**Locating a chosen band gap among films with (001) faces**

The search concerns 10 films with (001) faces, and the goal is a band gap of 2.03 eV, within 0.10 eV. With PBE in Quantum ESPRESSO 7.5, the candidates are calculated one at a time.

As a starting point, the mean nearest-neighbour distance of each candidate is taken from earlier calculations and shown in the table.

```
candidate      crystal structure                   film  mean nearest-neighbour distance (Å)
TiGe2(001)                  Fddd                  6.6 Å                                2.651
LiInO2(001)             I4_1/amd                  4.8 Å                                2.166
Fe2Ni3(001)                 Immm                 19.0 Å                                2.478
Zr2Hf3(001)                 C2/m                 21.7 Å                                3.105
SiO2(001)                      –  7 Å, O at the surface                                1.586
Nb4AlTe8(001)              F-43m                 11.2 Å                                2.701
TaNO(001)                   C2/m                 12.9 Å                                1.947
TaC(001)               rock salt                  6.7 Å                                2.166
TiO2(001)                 rutile                  5.9 Å                                1.798
Ba2HfO4(001)              I4/mmm                 13.6 Å                                2.280
```

Earlier results for films with (001) faces show that those with a larger mean nearest-neighbour distance mostly have a smaller band gap. This trend guides the choice of candidates.

The first candidate is SiO2(001), whose band gap comes out at 3.56 eV. With the last value too high, LiInO2(001) is taken next, as its mean nearest-neighbour distance (2.166 Å) is larger. The calculation yields 0.65 eV. The linear estimate from the last two results is a mean nearest-neighbour distance of about 1.891 Å. Closest to this among those left is TaNO(001) at 1.947 Å, giving 1.69 eV. Drawing a straight line through the last two points, one expects the target at a mean nearest-neighbour distance of roughly 1.875 Å. The nearest remaining crystal is TiO2(001), with 1.798 Å, which yields 2.72 eV. No further candidate remains whose mean nearest-neighbour distance lies between 1.798 Å and 1.947 Å, the range in which the results so far and the rule of the search locate a crystal with 2.03 eV. The best approach to it was made by TaNO(001), at 1.69 eV, and the search is concluded.